For Zr3SiO8 (P-43m), the share of Zr replaced by Hf giving a lattice parameter a of 5.035 Å, to within 0.004 Å, was sought through a series of calculations with MACE-MPA-0+D3(BJ) in MACE 0.3.16. Only the settings 0, 16.7, 50, 83.3 and 100 % were open to calculation.

The first run, at 100 %, gave 5.002 Å.
At the outermost setting, the first run had returned a value below the target. The search continued on the one remaining side with 50 %, which gave 5.037 Å.
With this value inside the tolerance, the search was complete after two runs.